**Pressure and the minimum direct gap of AlBPN (P3m1)**

The task is to find the pressure at which the minimum direct gap of AlBPN (P3m1) reaches 2.46 eV, within 0.01 eV. HSE06 calculations in PySCF 2.15.1 provide the answer. The crystal structures come from an earlier relaxation with PBEsol. The available runs cover 0, 2, 4 and 8 GPa and no settings in between.

The search begins at 4 GPa, which gives 2.38 eV.

That is too low, and one run does not show which way to go, so the second run uses 8 GPa. It gives 2.46 eV.

That result meets the tolerance, and the search ends after two runs.